The minimum direct gap of In6As5P (P3m1) was to be brought to 0.294 eV, within 0.002 eV, by choosing the biaxial strain in the (0001) plane. Each run used r2SCAN+D3(BJ)-ATM in the unnamed code. Runs were possible only at -2.4, -1.2, 0 and +1.2 %.

The search started at 0 %, which gave 0.259 eV. Too low, but one point did not fix the direction. A second run at −1.2 % gave 0.295 eV. This was close enough to 0.294 eV to end the search. In total it took two runs.